### Search for a given band gap among crystals that contain germanium

The search looked for a band gap of 0.41 eV, within 0.10 eV, among 11 crystals that contain germanium. Each candidate was calculated in turn in SIESTA 5.4.2 at the AM05 level.

The candidates are listed below with their known mean atomic mass.

| candidate | structure | mean atomic mass (u) |
|---|---|---|
| Mg2ZrGeO6 | R3 | 30.8 |
| GeO2 | P6_222 | 34.9 |
| NiPd2PtGe4 | Pm | 94.6 |
| VGeSn | Fdd2 | 80.8 |
| HfGeO4 | P-4m2 | 52.5 |
| Si7Ge | P-43m | 33.7 |
| HfNb2GeO8 | Cm | 47.1 |
| Si5Ge7 | Cm | 54.1 |
| Cu2GeO4 | I-42m | 37.7 |
| Ge5SnPb4 | I-4 | 131.1 |
| Ag4SiGeS6 | P1 | 60.4 |

For crystals that contain germanium, earlier results indicated that the band gap was mostly smaller where the mean atomic mass was higher. This rule guided the search.

First, VGeSn was taken, giving a band gap of 0.00 eV. The result was too low, so a crystal with a lower mean atomic mass was taken next: Si5Ge7, whose mean atomic mass is 54.1 u. It gave 0.41 eV. With this result the crystal sought was found, and no further candidates were calculated.